Setting biaxial strain in the (001) plane to reach a chosen mean nearest-neighbour distance in Cr2NiO4 (spinel)

At which biaxial strain in the (001) plane does the mean nearest-neighbour distance of Cr2NiO4 (spinel) reach 1.9649 Å, within 0.0005 Å? This is determined here through r2SCAN calculations in VASP 6.6.1. The admissible settings are limited to 0, +1.5, +3 and +4.5 %.

Starting at 0 %, the value obtained is 1.9639 Å. At this stage the result is too low. It is known that stretching a crystal usually moves its atoms apart. The search therefore moves to +1.5 %, where the value is 1.9651 Å. This lies within the tolerance, and the search ends here. By interpolation, a value of precisely 1.9649 Å corresponds to roughly +1.25 %.